Which of the crystals of three elements has the desired effective electron mass?

The question is which of 13 crystals of three elements has an effective electron mass of 0.706 mₑ, within 0.010 mₑ. The effective electron mass was calculated for one candidate at a time, with BLYP in SIESTA. The geometries used here come from an earlier relaxation with r2SCAN.

From earlier calculations, the band gap is already available for all candidates:

```
candidate         structure  band gap (eV)
SnSiO4                P-3m1           1.61
Ca2PbO4                Pbam           1.60
Al5GaN6              P4/mmm           2.60
SiGeO4                P-3m1           3.71
Ba2Bi2O5             P2_1/c           2.00
Ca2GeO4                Pbam           2.86
YAl5N6               P4/mmm           0.68
HfPbO3     cubic perovskite           2.50
BaSr2Cl6                P-6           4.75
Al5InN6              P4/mmm           2.23
Mg2Zn3O5               Imm2           1.90
B2SbP                   R3m           0.61
Ca2HfO4                Pbam           3.93
```

Among crystals of three elements, a larger band gap has generally gone together with a larger effective electron mass in earlier results. The selection here is guided accordingly. The calculation for HfPbO3, the first candidate, gives 0.283 mₑ. That is too low, so the next candidate should have a larger band gap: Ca2HfO4, at 3.93 eV. It gave 0.704 mₑ. With this result, the crystal sought has been found, after two runs.